The question addressed here was at which biaxial strain in the (010) plane the mean nearest-neighbour distance of Co2NiPtSi4 (Pm) would equal 2.3034 Å to within 0.0005 Å. It was answered with vdW-DF-C09 calculations in SIESTA 5.4.2. The grid of settings comprised -1, 0, +1 and +2 % only.

The initial setting was 0 %, giving 2.2967 Å.

The result was too low. It is known that stretching a crystal usually moves its atoms apart. The search therefore moved to +2 %, and this run gave 2.3035 Å.

With this result inside the tolerance, the search ended.